Target: electron affinity of CdTe (wurtzite) equal to 3.84 eV, within 0.03 eV. The thickness of a film with (10-10) faces needed is found from PBEsol calculations in SIESTA. No settings other than 4, 7.9, 11.9 and 15.9 Å can be run.

At 7.9 Å, 3.72 eV is obtained. This is too low. The direction is not known from one run, so a second run is made at 4 Å. It gives 3.30 eV. Since the last step was in the wrong direction, the next run is at 11.9 Å: 3.86 eV. The result lies within the tolerance of the target, so the search was ended after three runs.